For LiAlO2 (R-3m), we look for the biaxial strain in the (0001) plane that brings the strain normal to the plane to −0.40 %, allowing a tolerance of 0.06 %. Each run is a calculation with PBEsol+D3 in SIESTA 5.4.2. The calculations are limited to a fixed set of settings, namely -2.4, -1.2, +1.2 and +2.4 %, and no values in between are available.

At +2.4 %, the starting point, the result is −0.55 %. The value so far is too low. Since a crystal that is stretched in a plane usually gets thinner across it, the next setting should lie on the side this indicates, and so we take +1.2 %, which gives −0.26 %. Here the search ends without a match. The settings +1.2 % and +2.4 % are neighbours, and the target of −0.40 % falls between their results, but neither result lies within the tolerance. The closer of the two is +1.2 %, at −0.26 %. A straight line between the two results would reach the target at about +1.8 %.